# Finding the biaxial strain in the (11-20) plane that gives Mg2GeSnO6 (R3) the volume per atom we want

We want the biaxial strain in the (11-20) plane at which the volume per atom of Mg2GeSnO6 (R3) reaches 10.945 Å³, within 0.030 Å³, and we find it with MACE-MPA-0 calculations in MACE. The settings we can actually compute are -2, -1, 0, +1 and +2 %, and that is the full list.

We start at −1 % and get 10.549 Å³. Right now we are too low. Here the physics helps: stretching a crystal usually gives it more volume. That points us to +1 %, which gives 10.823 Å³.

A straight line through our last two results says about +1.9 %. We pick +2 %, the setting nearest to it, and get 10.959 Å³. Close enough: the result sits within the tolerance, so the search ends here.